The question here is which pressure gives SrSiO3 (cubic perovskite) a mean nearest-neighbour distance of 1.970 Å, within 0.002 Å. I calculated it with PET-OMat-S in UPET 0.3.1. Runs are possible at 0, 5, 10 and 15 GPa and at no other settings.

At 0 GPa the result is 2.000 Å. The result so far is too high. Since pressure usually brings the atoms closer together, I moved to 5 GPa, which gives 1.985 Å. Drawing a straight line through the last two results puts the target near 10.0 GPa. So next is 10 GPa, giving 1.970 Å. This lies within the tolerance, which ends the search after three runs.